**Selection of a crystal with a target band gap from crystals that contain potassium**

This section describes a search among 13 crystals that contain potassium for a band gap of 2.72 eV, with a tolerance of 0.20 eV. Calculations are performed with PBEsol in GPAW, one candidate at a time. Values of mean nearest-neighbour distance from earlier calculations are given for each candidate in the following table.

```
candidate  structure  mean nearest-neighbour distance (Å)
KBaNbSnO6      F-43m                                2.169
Rb2KScF6       Fm-3m                                2.293
K2SnCl6       P4/mnc                                2.621
KZnSb         P6_3mc                                2.882
KAsF6            R-3                                1.906
K3As           Fm-3m                                3.471
K2SnCl6        Fm-3m                                2.675
KLaZr2O6        Amm2                                2.177
K4ZnAsP          R3m                                2.840
KLiGe2          Imm2                                2.658
K5AgSe3        P-62m                                2.953
KInTe2        I4/mcm                                3.020
RbKCd2F6      P4/mmm                                2.375
```

Candidates are selected using a trend found in earlier results for crystals that contain potassium: those with a larger mean nearest-neighbour distance mostly have a smaller band gap. For K5AgSe3, the first candidate, the calculated band gap is 1.05 eV. The last result falls short of the target. A candidate with a smaller mean nearest-neighbour distance is therefore calculated: K2SnCl6 (P4/mnc) (2.621 Å), which yields 2.67 eV. With this result inside the tolerance, the crystal is identified as the one sought, after two runs.